The task here is to pick out, from 14 crystals of four elements, one with a density of 5.930 g/cm³ to within 0.100 g/cm³. The density is calculated one crystal after another, using WC in SIESTA 5.4.2. The mean atomic mass is already known for each candidate:

```
candidate,structure,mean atomic mass (u)
NaZr2BiO6,P4/mmm,51.04
Sr2NbSnO6,P4/mmm,48.29
Ba2SrCaO8,Immm,44.20
Ba2MgB2O6,R-3m,37.87
HfTiCN,C2/m,63.09
ZrHf2TiO8,Immm,52.01
Ba2ZnWO6,Fm-3m,61.99
ZnIn6SiN8,Pm,55.90
Sc2AlGaO6,Cm,28.26
Mg4ZnHgAs4,P3m1,66.29
NaSc2AuO4,C2/m,46.73
AlGa7As5P3,Cm,61.41
ZrNb2MoN4,P2/m,53.63
SrCaZr2O6,Cmmm,40.61
```

For crystals of four elements, previous results show the density is mostly higher where the mean atomic mass is higher. We use this to pick the next candidate.

The first run is for Ba2ZnWO6: 7.730 g/cm³. That's too high, so next is a crystal with a lower mean atomic mass: NaZr2BiO6, at 51.04 u. It gives 6.116 g/cm³. A straight line through the last two results puts the target at a mean atomic mass of about 49.78 u. Among the remaining candidates, Sr2NbSnO6 comes nearest, at 48.29 u. It gives 5.887 g/cm³. This crystal fits the target of 5.930 g/cm³. The search ends here.